There are 12 crystals that contain oxygen. We need one with a band gap of 2.3 eV within 0.2 eV. Each candidate is run separately with r2SCAN in the unnamed plane-wave code. Earlier calculations give the volume per atom of each candidate:

```
candidate            volume per atom (Å³)
NaLiCO3 (P6_3/mmc)                  11.77
CaCdC2O6 (R-3)                      11.87
NaLi3C2O6 (P-3m1)                   10.66
Hf3NbO8 (Cmmm)                      10.67
ZnCd2O3 (Cmc2_1)                    14.58
SiO2 (rutile)                        7.79
Sc3O (P6_322)                       17.89
ZrAl2PbO6 (R32)                     10.47
Ag2O (antifluorite)                 15.45
ZrTiO4 (Pmmm)                       11.69
TeO3 (Pnma)                         11.80
Mg2AlGa3O8 (Cm)                     10.02
```

Guide for the choice: among crystals that contain oxygen, a larger volume per atom has mostly come with a smaller band gap in earlier results.

Start: Mg2AlGa3O8, with a band gap of 3.6 eV. Too high, so we look for a larger volume per atom. ZrTiO4 has 11.69 Å³. It gives 2.3 eV. That matches the target of 2.3 eV. This is the crystal sought.